We want to find the pressure at which K3LiO2 (Pn-3m) has a band gap of 2.16 eV, to within 0.03 eV, using PBEsol calculations in VASP 6.6.1. Calculations are available only at the following settings: 0, 4, 8, 12 and 16 GPa.

A first calculation at 0 GPa yields 1.61 eV. The opening run was placed at the edge of the range of settings. Its result fell short of the target, which leaves only the settings on one side to explore. Moving to 8 GPa gives 2.03 eV.

From a linear estimate based on the last two runs, the target should be reached near 10.5 GPa. The closest setting we can use is 12 GPa, and it yields 2.18 eV. The result lies within the tolerance of the target value, so no further runs are needed.